To find the pressure that gives La2Ti3Ag2O10 (I4/mmm) a minimum direct gap of 2.23 eV (within 0.01 eV), we ran a series of SCAN calculations in VASP. The structures used here were first relaxed with LDA. The tabulated values were then calculated on those fixed structures. Only the settings 0, 2.5, 5, 7.5 and 10 GPa can be used here, so any value in between has to be judged from these runs.

The first run, at 0 GPa, gives 2.33 eV.

Starting from an extreme setting, the first result was too high. Settings on that side are exhausted by definition, so we move inward to 2.5 GPa. The result there is 2.29 eV.

Right direction, not far enough. At 7.5 GPa, further along, we get 2.23 eV.

This falls inside the tolerance, so no further runs are needed. In total the search took three runs.

All of the runs discussed so far are summarised below, in the order in which they were performed.

```
pressure (GPa)  minimum direct gap (eV)
0                                  2.33
2.5                                2.29
7.5                                2.23
```